Screening crystals of space group P6_3/mmc by their density

Suppose we want a crystal with a density of 2.3 g/cm³, give or take 0.2 g/cm³, among 11 crystals of space group P6_3/mmc. We calculate the density of the candidates one by one with PET-OMat-S+D3(BJ), using UPET. For each candidate we already know the mean atomic mass, as the following table shows.

| candidate | mean atomic mass (u) |
|---|---|
| NaBeBi | 80.3 |
| MoN2 | 41.3 |
| AlS | 29.5 |
| RbNiCl3 | 50.1 |
| LiNbO2 | 33.0 |
| BaReH9 | 30.2 |
| Ba3BiN | 127.0 |
| GaSe | 74.3 |
| ScGaO3 | 32.5 |
| WSe2 | 113.9 |
| NaBiO2 | 66.0 |

For crystals of space group P6_3/mmc, earlier results show that the mean atomic mass and the density mostly rise together, so that a higher mean atomic mass goes with a higher density. We used this trend to pick the next candidate.

We start with Ba3BiN. Its density is 6.2 g/cm³.

We need to bring the value down, so the next crystal should have a lower mean atomic mass. We pick RbNiCl3 (50.1 u) and get 3.5 g/cm³.

This is too high, so we next take a crystal with a lower mean atomic mass: AlS, whose mean atomic mass is 29.5 u. It gives 2.3 g/cm³.

So this is the crystal that was sought, and the search ends at this point.